The goal is a density of 4.54 g/cm³, within 0.01 g/cm³, for Si3GeO8 (C2/m), and the setting we vary is the biaxial strain in the (010) plane. All runs use PBE in Quantum ESPRESSO. Only the settings 0, +0.75, +1.5 and +2.25 % are available for runs, so the search is limited to these.

A first run at 0 % comes out at 4.66 g/cm³. Our current value is too high. Physics points the way here: stretching a crystal usually lowers its density. Following that, we moved to +1.5 % and obtained 4.56 g/cm³. Since the last run approached the target without reaching it, we move on to +2.25 % and obtain 4.51 g/cm³. The search ends without a setting that meets the tolerance. The target of 4.54 g/cm³ lies between the results for the neighbouring settings +1.5 % and +2.25 %, but neither comes close enough. The nearer of the two is +1.5 %, with 4.56 g/cm³, and a straight line between the two results reaches the target at about +1.80 %.